A search was made for the strain along [010] under uniaxial stress at which the transverse strain of NbMnB4 (Pmmm) equals 0.3 % to within 0.1 %, using MACE-MPA-0 as implemented in MACE. Calculations are available only at -3, -1.5, +1.5 and +3 %, so the search is confined to these settings.

The first calculation, at +1.5 %, gives −0.3 %. It is known that a crystal that is stretched in one direction usually shrinks across it. As the result so far was too low, the search continued with −3 %, yielding 0.6 %. A straight line through the last two results reaches the target at about −1.5 %. The nearest available setting is −1.5 %, which gives 0.3 %. This lies within the tolerance, and the search ended there.